**Tuning the band gap of GeSnSe2 (Pmc2_1) through the strain along [100] under uniaxial stress**

We searched for the strain along [100] under uniaxial stress that gave GeSnSe2 (Pmc2_1) a band gap of 0.97 eV, within 0.01 eV. The calculations used HSE06@PBE in GPAW. The geometries came from an earlier relaxation with rev-vdW-DF2. The answer had to come from runs at -2, -1, 0, +1 and +2 %. Those were the only settings allowed.

We started at +2 %. The result was 1.03 eV. The first run had used the setting at one end of the range. Its result was too high. Only settings on one side were left. The next was 0 %. It gave 0.99 eV. We drew a straight line through the last two results. It hit the target near −1.0 %. We ran the closest setting, −1 %, and got 0.97 eV. This was within the tolerance. The search stopped.